# Search over share of Se replaced by S for a chosen lattice parameter a of CaSn3Se4 (Pm-3m)

Using PBEsol in VASP, I searched for the share of Se replaced by S at which CaSn3Se4 (Pm-3m) has a lattice parameter a of 5.9453 Å, to within 0.0100 Å. The available runs cover 0, 25, 50, 75 and 100 % and nothing in between.

At 100 % the result is 5.7244 Å. My first run used a setting at one end of the available range, and the value came out too low. That left only the settings on one side. I ran 75 % next, and it gave 5.7824 Å. The linear estimate from the last two points is 5 %. I take 0 % as the nearest available setting. It gives 5.9413 Å. This lies close enough to the target of 5.9453 Å, and I stopped after three runs.